**How to set the share of Mo replaced by Ta so that Mo (bcc) reaches a chosen lattice parameter a**

To find the share of Mo replaced by Ta that brings the lattice parameter a of Mo (bcc) to 3.163 Å (within 0.008 Å), I ran a series of PBE calculations with the unnamed code. For this one, runs can be done at 0, 25, 50, 75 and 100 % and nowhere in between.

A first calculation at 100 % comes out at 3.319 Å. Too high on the first try, and that try was already at one end of the range. So the remaining candidates all lie on one side, and the next run uses 75 %, giving 3.273 Å.

Fitting a straight line to the last two runs suggests 15 %. The closest setting on offer is 25 %, and the result is 3.194 Å. A straight line through the last two runs reaches the target at about 5 %. The nearest available setting is 0 %, which gives 3.161 Å. The result is within the tolerance around the target, which ends the search after four runs.